We searched for the biaxial strain in the (0001) plane at which HgCdSe2 (P3m1) had a mean nearest-neighbour distance of 2.6264 Å, allowing a deviation of 0.0003 Å. All runs used Stillinger-Weber in LAMMPS. We restricted ourselves to -1, -0.5, 0, +0.5 and +1 %, because no calculations could be carried out at any other setting.

The first run, at +1 %, gave 2.6273 Å. At this point the value was too high. We knew that stretching a crystal usually moves its atoms apart, so we chose 0 % as the next setting, on the side that this pointed to. It gave 2.6234 Å. The target lay between the results at 0 % and +1 %, so we tried +0.5 %, which lies between them. It gave 2.6265 Å. This met the target of 2.6264 Å within the tolerance, so we stopped.

The table below lists all the runs described above, in the order in which they were made.

| strain (%) | mean nearest-neighbour distance (Å) |
|---|---|
| 1 | 2.6273 |
| 0 | 2.6234 |
| 0.5 | 2.6265 |